Among 9 crystals that contain manganese, the aim is to find a crystal with a maximum atomic spin moment of 1.18 μB, within 0.08 μB. Each candidate is calculated in turn, using optB88-vdW in VASP 6.6.1. These calculations start from structures relaxed in a preceding step with PBE. Each candidate's density of states near the Fermi level has been calculated before, and the table below summarizes these results.

| candidate | structure | DOS within 0.2 eV of the Fermi level (states/eV per atom) |
|---|---|---|
| MnAl4Cu | I422 | 0.4 |
| MnCoRu2 | Imm2 | 1.2 |
| MnAl4Ag | I4/mmm | 0.4 |
| Mn2Ni5 | Immm | 1.1 |
| MnAl4Au | I422 | 0.4 |
| Mn6AlGaC2 | Fm-3m | 0.8 |
| MnCoNi5Pt | Pmmm | 1.3 |
| MnCoNi2 | F-43m | 1.6 |
| MnFe2Co | Imm2 | 1.1 |

Earlier results for crystals that contain manganese indicate that a higher density of states near the Fermi level mostly goes with a larger maximum atomic spin moment, and the workflow uses this to choose among the candidates.

1. Starting the search, MnCoNi2 is calculated first and gives 3.12 μB.
2. This is too high, so the next candidate should have a lower density of states near the Fermi level. The choice is Mn6AlGaC2, whose density of states near the Fermi level is 0.8 states/eV per atom, and it gives 1.32 μB.
3. With the last result too high, MnAl4Cu is chosen next for its lower density of states near the Fermi level of 0.4 states/eV per atom. Its calculation gives 1.15 μB.

With this value the crystal meets the requirement, and no further candidates need to be calculated.